Which of 14 crystals that contain arsenic has an estimated Vickers hardness of 5.23 GPa, within 0.09 GPa? Calculations in MACE with MACE-MPA-0 answer this, one candidate after another. The formation energy of every candidate is known from earlier calculations. It is shown below.

```
candidate             formation energy (eV/atom)
Al2Ga2In2SbAs5 (C2)                       −0.295
GaIn2As2P (Cm)                            −0.275
Al3In2As3P2 (R3m)                         −0.379
GaIn3As4 (P3m1)                           −0.260
Al2In4B2SbAs7 (Amm2)                      −0.051
AlIn5As2P4 (Cm)                           −0.290
Al2Ga2Sb3As (Pm)                          −0.206
GaIn4Sb3As2 (R3m)                         −0.160
AlIn3Sb2As2 (Cmm2)                        −0.194
Al3GaInAs3P2 (Cm)                         −0.441
Al6Sb5As (Cm)                             −0.204
GaIn5SbAs4P (Pm)                          −0.208
In6Sb5As (Cm)                             −0.132
Al3SbAsP (Pmm2)                           −0.393
```

Among crystals that contain arsenic, a higher formation energy mostly goes with a lower estimated Vickers hardness. Earlier results show this. We use it to choose the next candidate.

1. The first candidate is GaIn2As2P. Its estimated Vickers hardness comes out at 3.93 GPa.
2. This is below the target. A lower formation energy should help. Al3GaInAs3P2 has a formation energy of −0.441 eV/atom, and its result is 5.29 GPa.

The result lies within the tolerance. So this is the crystal sought.